Using PET-OMat-S in UPET, I searched for the biaxial strain in the (0001) plane that brings the volume per atom of Li3P (P6_3/mmc) to 14.286 Å³, within 0.060 Å³. The settings are limited to -2, -1, 0, +1 and +2 %, so any run has to use one of them.

At 0 %, the first run gave 14.609 Å³. The current value is too high. Stretching a crystal usually gives it more volume, so I chose −2 % as the next setting. It gave 14.047 Å³. Drawing a straight line through the last two results, I expected the target near −1.1 %. The closest setting I could use was −1 %, which gave 14.324 Å³. Since this lies within the tolerance, no further runs were needed. The search took three runs in total.